Calculations with PET-OMat-S in UPET are used to determine the pressure at which RbCl (rock salt) attains a volume per atom of 35.4 Å³, to within 0.2 Å³. Runs are possible at no settings other than 0, 0.5, 1 and 1.5 GPa, so the question can be answered only to within the spacing of this set.

We begin at 1.5 GPa, where the calculation gives 34.5 Å³.

It is known that pressure lowers the volume per atom. With the current value too low, this fixes the side on which the search must continue, and the run with 0.5 GPa returned 36.4 Å³.

The last two runs, joined by a straight line, suggest that the target is reached at about 1.03 GPa. We therefore take 1 GPa, the nearest setting, and obtain 35.4 Å³.

This meets the target 35.4 Å³ within the tolerance, which concludes the search after three runs.